Screening crystals that contain barium for a desired maximum zone-centre phonon frequency without LO shift

This search covers 10 crystals that contain barium. The target is a maximum zone-centre phonon frequency without LO shift of 552.07 cm⁻¹, within 20.00 cm⁻¹, calculated with PBEsol in CP2K for one candidate at a time.

The mean atomic mass is already known for each candidate and is listed below.

```
candidate	structure	mean atomic mass (u)
BaCdCl2F2	R-3m	59.77
BaWS4	I4_1/a	74.90
BaLi2I4	P-42m	94.12
BaPd2Sb2	P4/mmm	118.74
BaAlGeH	P3m1	59.49
BaTiO3	P4mm	46.64
Ba3GaO	Pm-3m	99.54
BaSrHf2O6	R3m	67.79
Ba2ZrNbO6	Fm-3m	55.48
BaHgCl2F2	R-3m	74.47
```

Earlier results for crystals that contain barium show that those with a higher mean atomic mass mostly have a lower maximum zone-centre phonon frequency without LO shift. This guides the choice of candidates.

Starting with BaPd2Sb2, the result is 183.94 cm⁻¹.

This is too low, so a crystal with a lower mean atomic mass is taken next: BaLi2I4, whose mean atomic mass is 94.12 u. It gives 313.32 cm⁻¹.

A straight line through the last two results puts the target at a mean atomic mass of about 48.69 u. Of the candidates left, BaTiO3 comes nearest (46.64 u), and it gives 545.10 cm⁻¹.

With the target at 552.07 cm⁻¹, this result is close enough, and the search concludes with this crystal.